The aim is to find, among 10 films that contain lanthanum, a crystal whose ionisation energy is 4.903 eV to within 0.100 eV. Candidates are calculated one after another using LDA in VASP. Previous calculations give the following band gaps for the candidates.

```
candidate         crystal structure    film  band gap (eV)
La2AlGaO6(11-20)                R-3   5.4 Å            3.3
RbLaF4(11-20)                  R-3m   8.3 Å            6.0
LaLuO3(100)                    Pnma  11.8 Å            3.2
LaCl3(0001)                  P6_3/m  10.8 Å            3.9
LaLuN2(110)                  P4/mmm   5.0 Å            0.1
La2YScO6(010)                    Cm   3.7 Å            3.1
La2S3(010)                     Pnma   8.2 Å            1.6
LaYO3(010)                   P2_1/m   3.7 Å            3.1
LaYSc2O6(010)                    Cm   5.1 Å            2.7
La2O3(0001)                   P-3m1   5.9 Å            3.9
```

Among films that contain lanthanum, a larger band gap has in earlier results mostly gone together with a higher ionisation energy. The search makes use of this tendency.

Calculation begins with LaLuN2(110), which gives 2.546 eV.

The value lies below the target. Moving to a larger band gap, the next choice is LaYSc2O6(010) (band gap: 2.7 eV), with the result 4.515 eV.

A linear estimate places the target at a band gap of about 3.2 eV. The closest remaining choice, LaLuO3(100) with 3.2 eV, returns 5.631 eV.

Being too high, the last result points to a smaller band gap. La2YScO6(010), with 3.1 eV, is calculated next and gives 4.842 eV.

With this result inside the tolerance, the crystal is identified and the search stops.